The question addressed here is which of 9 films with (11-20) faces reaches a surface energy of 1.410 J/m², with a tolerance of 0.090 J/m². It is answered by calculating the surface energy with PBEsol in Quantum ESPRESSO 7.5, candidate by candidate. For each candidate, the mean nearest-neighbour distance is available from earlier work and appears in the table below.

| candidate | crystal structure | film | mean nearest-neighbour distance (Å) |
|---|---|---|---|
| MgSiN2(11-20) | R-3m | 4.2 Å | 1.8902 |
| CoRh(11-20) | WC type | 5.2 Å | 2.4355 |
| CdPb4Te4S(11-20) | R3m | 8.8 Å | 2.8790 |
| TiAlN2(11-20) | R-3m | 8.7 Å | 1.9927 |
| GaBiO3(11-20) | R3c | 5.5 Å | 1.9436 |
| InAg(11-20) | P3m1 | 4.7 Å | 2.7692 |
| NaScO2(11-20) | R-3m | 6.3 Å | 2.0747 |
| LaAgO2(11-20) | R-3m | 5.7 Å | 2.0777 |
| MgSe(11-20) | wurtzite | 10.5 Å | 2.5272 |

Previous results for films with (11-20) faces suggest that the surface energy is mostly lower when the mean nearest-neighbour distance is larger, and the candidates are chosen accordingly. The initial calculation, for CdPb4Te4S(11-20), returns 0.279 J/m². Too low. The search turns to MgSe(11-20), whose mean nearest-neighbour distance of 2.5272 Å is smaller, and finds 0.473 J/m². With the value too low, NaScO2(11-20) is chosen next for its smaller mean nearest-neighbour distance of 2.0747 Å. The calculation returns 1.468 J/m². The result is within the tolerance, and the search ends with this crystal.